What biaxial strain in the (001) plane puts the density of NaIO4 (I4_1/a) at 3.88 g/cm³? Within 0.01 g/cm³ is good enough. We try settings one by one with PBE in VASP. We can't pick any setting we like. We can run at -3, -1.5, 0, +1.5 and +3 %, and only there.

At +3 %, the result is 3.82 g/cm³. That's our starting point. The last value was too low. We know stretching a crystal usually lowers its density. That tells us the side to search. 0 % is next, and it gives 3.94 g/cm³. A linear estimate from the last two runs says about +1.5 %. Closest available is +1.5 %. It gives 3.88 g/cm³. That is close enough to 3.88 g/cm³. The search is done after three runs.